Finding the pressure that gives CsPbI3 (cubic perovskite) a chosen band gap

To find the pressure for which the band gap of CsPbI3 (cubic perovskite) is 1.295 eV (within 0.030 eV), I ran a series of r2SCAN calculations in VASP 6.6.1. I took the geometries from a prior relaxation with PBE. Only 0, 1, 2, 3 and 4 GPa can be used as settings.

At 0 GPa, the first calculation yields 1.802 eV. First run: an extreme setting, and the value is too high. There is nothing further out in that direction, so the search moves the other way. 1 GPa gives 1.613 eV. A linear estimate from the last two points gives about 2.7 GPa, so I chose the nearest available setting, 3 GPa. This yields 1.278 eV. That is close enough to the target of 1.295 eV, and no further runs were needed.